**Tuning the lattice thermal conductivity at 300 K of Ga3AsP2 (P3m1) through the biaxial strain in the (0001) plane**

Our question concerns Ga3AsP2 (P3m1): what biaxial strain in the (0001) plane brings its lattice thermal conductivity at 300 K to 34.07 W/(m K), give or take 0.07 W/(m K)? To find out, we run PET-OMAD-S calculations in UPET. Only -2.25, -1.5, -0.75 and 0 % are available as settings for the runs, and any answer must be chosen from among them.

At 0 %, where we start, the calculation gives 32.82 W/(m K). Run one took an extreme setting and fell short. Settings on one side are all that is left. Trying -0.75 % gives 33.71 W/(m K). We are closer now, but not yet there, so we continue in the same direction to -2.25 % and obtain 34.30 W/(m K). A straight line through the last two runs reaches the target at about -1.67 %. The nearest available setting is -1.5 %, and it gives 34.12 W/(m K). This meets the target of 34.07 W/(m K) within the tolerance, and the search is complete.